Exercise: at which thickness of a film with (10-10) faces does the band gap of GaSb (wurtzite) reach 1.13 eV, within 0.04 eV? We answer this with PBE calculations in GPAW. Consider only 3.8, 7.6, 11.4 and 15.2 Å, since runs at any other setting are not possible here.

A first calculation at 11.4 Å gives 0.43 eV. The result falls short of the target. With only one run the direction is unknown, so we calculate at 3.8 Å as well and obtain 1.15 eV. The result is within the tolerance of the target value, so no further run is needed. The search took two runs.